Selecting a crystal from crystals with the zinc-blende structure by its density

This section asks which of 10 crystals with the zinc-blende structure reaches a density of 5.73 g/cm³, to within 0.20 g/cm³. Candidates are calculated one by one with PBE in VASP. The table below gives the known mean atomic mass for every candidate.

```
candidate  mean atomic mass (u)
AgS                       69.97
HgS                      116.33
GaO                       42.86
HgTe                     164.09
GeC                       42.32
AgTe                     117.73
ScP                       37.97
NaI                       74.95
AgSe                      93.42
SnC                       65.36
```

For crystals with the zinc-blende structure, earlier results link mean atomic mass and density. Those with a higher mean atomic mass mostly have a higher density. This relation guides the choice. Beginning with ScP, the calculated density is 2.42 g/cm³. A result that is too low calls for a higher mean atomic mass. The candidate AgTe has 117.73 u. It yields 6.17 g/cm³. Line through the last two results: mean atomic mass ≈ 108.37 u. Nearest candidate left is HgS at 116.33 u. It gives 7.15 g/cm³. The result for HgS moved away from the target, against the rule of thumb. The mean atomic mass is therefore not all that counts. Since the result is too high, NaI is chosen next for its lower mean atomic mass of 74.95 u. It yields 2.72 g/cm³. A straight line through the last two results puts the target at a mean atomic mass of about 103.07 u. Of the crystals left, AgSe comes nearest (93.42 u) and gives 5.85 g/cm³. With this result, the target of 5.73 g/cm³ is met within the tolerance. The crystal sought has thus been found.